For ZrTi3O8 (C2/m), the aim is a strain normal to the plane of 1.150 %, within 0.300 %, by adjusting the biaxial strain in the (001) plane. Each run is calculated with LDA in Quantum ESPRESSO. Calculations are available only at -2, -1, +1 and +2 %.

A first calculation at -2 % gives 2.472 %. Since a crystal that is stretched in a plane usually gets thinner across it and the present value is too high, +1 % is the natural next setting. It yields -1.286 %. Drawn through the last two runs, a straight line meets the target at about -0.9 %. The next run is at -1 %, the nearest setting, and gives 1.267 %. This is close enough to the target, and three runs suffice.